### Setting the band gap of Ge2SiN4 (Pm) by varying the biaxial strain in the (001) plane

Which biaxial strain in the (001) plane gives Ge2SiN4 (Pm) a band gap of 4.058 eV, within 0.030 eV? We address this with HSE06@PBE calculations in GPAW. We used structures relaxed previously with PBEsol. Calculations are available only at 0, +1, +2 and +3 %.

We start at 0 %. This gives 4.404 eV.

The opening run, at an extreme setting, returns too high a value. This leaves settings on one side only. With +1 %, the result is 4.265 eV.

We are moving in the right direction. The step was too small, so we try +2 %. The result is 4.076 eV.

It matches 4.058 eV within the tolerance. The search ends after three runs.